**Searching among crystals that contain germanium for a given minimum direct gap**

Our task is to find, among 14 crystals that contain germanium, a crystal whose minimum direct gap equals 1.9 eV within 0.2 eV. Calculations with WC in GPAW are carried out for one candidate at a time. The geometries were not optimized anew: they had been relaxed beforehand with r2SCAN. The mean atomic mass of each candidate is already known and is listed below.

```
candidate,mean atomic mass (u)
MgGeN2 (I-42d),31.24
Si13Ge (Cm),31.27
Si5GeN8 (Pm),23.22
HfTiGe2O6 (I4mm),46.76
CsGeI2Br (P4/mmm),107.85
MgGeP2 (I-42d),39.72
SiGeN2O (P2_1),28.95
Ca6GeO8 (Fm-3m),29.41
HfGeO4 (R-3m),52.52
Zr2SiGeO8 (I-4),34.26
ZrHfGe2O6 (Amm2),51.10
Si2GePbO8 (P3),38.67
Si5GeSn2 (Cmm2),56.31
GeSnTeSe (R3m),99.48
```

The choice is guided by a tendency seen in earlier results for crystals that contain germanium: a higher mean atomic mass mostly goes with a smaller minimum direct gap.

Starting with MgGeN2, we obtain 2.7 eV. The result exceeds the target. We therefore turn to ZrHfGe2O6, whose mean atomic mass is higher at 51.10 u, and obtain 3.0 eV. Contrary to the guide, the value for ZrHfGe2O6 departs from the target. The mean atomic mass does not account for everything, and the search is continued. As the result is too high, we proceed to Si5GeSn2, whose mean atomic mass of 56.31 u is higher. The calculation gives 0.2 eV. Assuming a straight-line relation between the last two results, we arrive at a mean atomic mass of about 53.15 u. Taking HfGeO4, at 52.52 u the nearest remaining, we find 1.9 eV. This meets the requirement, and the search is complete after four runs.